Which strain along [010] under uniaxial stress brings the density of ZrHfTe2Se2 (Pm) to 7.092 g/cm³, within 0.009 g/cm³? Calculations with PBE+D3(BJ), done in VASP, settle this. Calculations can be done at -2, -1, 0, +1 and +2 % and at no other setting.

First run at 0 %. Result: 7.133 g/cm³.

The value so far is too high. Since stretching a crystal usually lowers its density, the next setting is +2 %. It gives 7.046 g/cm³.

A linear estimate from the last two runs gives about +0.9 %. The run is made at +1 %, the nearest setting. Result: 7.088 g/cm³.

This matches 7.092 g/cm³ within the tolerance. The search stops after three runs.